At which biaxial strain in the (0001) plane does the in-plane stress of Bi3Sb5 (R3m) reach -0.79 GPa, within 0.07 GPa? We answer this with MACE-MPA-0+D3(BJ) calculations in MACE. Only a fixed set of settings can be used. These are -1.5, -0.75, +0.75 and +1.5 %.

The first run, at +1.5 %, gives 0.69 GPa. So far the result is too high. Because more stretching needs more tensile stress, the next setting is -0.75 %. It gives -0.37 GPa.

Fit a straight line to the last two points. It predicts the target at about -1.64 %. So we try -1.5 %, which gives -0.75 GPa. This is close enough to -0.79 GPa. The search ends after three runs.

The next table gives every run from this text, from first to last.

```json
[
  {"strain (%)": 1.5, "in-plane stress (GPa)": 0.69},
  {"strain (%)": -0.75, "in-plane stress (GPa)": -0.37},
  {"strain (%)": -1.5, "in-plane stress (GPa)": -0.75}
]
```